The task is to determine the share of As replaced by N that brings the density of GaAs (zinc blende) to 5.711 g/cm³ within 0.030 g/cm³. All runs use PBE+D3 in GPAW 26.7.0. Calculations can be carried out for 0, 25, 50, 75 and 100 % only, and at no other setting.

At 25 %, the first result is 5.356 g/cm³. The value is too low, and the direction of change is not yet known. A second run at 50 % gives 5.562 g/cm³. Drawing a straight line through the last two points puts the target near 68 %. The run at 75 %, the closest available setting, gives 5.691 g/cm³. This satisfies the tolerance, so no further runs are needed. Total: three runs.

All runs described above are listed below in the order in which they were made.

\begin{tabular}{lr}
\hline
share replaced (\%) & density (g/cm³) \\
\hline
25 & 5.356 \\
50 & 5.562 \\
75 & 5.691 \\
\hline
\end{tabular}